Calculations with PET-OMat-S in UPET were made to find at which biaxial strain in the (100) plane the volume per atom of Pb6SeS5 (C2/m) would come to 26.6 Å³, with a tolerance of 0.1 Å³. Only the settings -3, -1.5, 0, +1.5 and +3 % were open to calculation.

At +3 %, the first calculation yielded 28.6 Å³. So far the result had been too high. It is known that stretching a crystal usually gives it more volume. The search therefore moved to +1.5 %, and this gave 28.1 Å³.

A linear estimate from the last two runs placed the target near -3.0 %. The run was made at the nearest available setting, -3 %, and gave 26.6 Å³. With this value inside the tolerance, the search was complete after three runs.